The goal is a work function of 4.68 eV, with a tolerance of 0.05 eV. We go through 15 films with (100) faces that contain copper one at a time and calculate the work function with PBEsol in Quantum ESPRESSO.

Earlier calculations give the mean nearest-neighbour distance of each candidate, as listed below.

```
candidate,crystal structure,film,mean nearest-neighbour distance (Å)
MnCuAs(100),P4/nmm,3.5 Å,2.431
Cu2Pt(100),I4/mmm,4.1 Å,2.481
Al4CuRh(100),I422,12.0 Å,2.493
CuAu3Sn4(100),C2/m,10.8 Å,2.639
SrZnCuGe2(100),I-4m2,6.3 Å,2.600
NiCu(100),C2/m,16.2 Å,2.437
Cu5Pt(100),C2/m,15.7 Å,2.495
Al4CuRu(100),I422,11.9 Å,2.489
ZrCuSiAs(100),P4/nmm,5.5 Å,2.515
ZrCuSi2(100),P4/nmm,5.5 Å,2.471
K2Cu2Au(100),–,"7 Å, Cu at the surface",2.805
Zr3Cu2Rh(100),Cmmm,9.1 Å,2.684
TiNbCu2(100),P2/m,4.8 Å,2.606
Al2CoCu(100),Pmn2_1,8.3 Å,2.412
SrNiCuAs2(100),I-4m2,8.3 Å,2.484
```

The search draws on earlier results for films with (100) faces that contain copper, which show that a larger mean nearest-neighbour distance mostly comes with a smaller work function.

1. First, we calculate SrZnCuGe2(100) and obtain 3.84 eV.
2. Since the value is too low, the next choice is NiCu(100), with a smaller mean nearest-neighbour distance of 2.437 Å. The calculation returns 5.16 eV.
3. A linear estimate from the last two results points to a mean nearest-neighbour distance near 2.496 Å. The closest remaining candidate is Cu5Pt(100), at 2.495 Å, and it yields 4.65 eV.

This meets the target of 4.68 eV, and the search stops after three runs.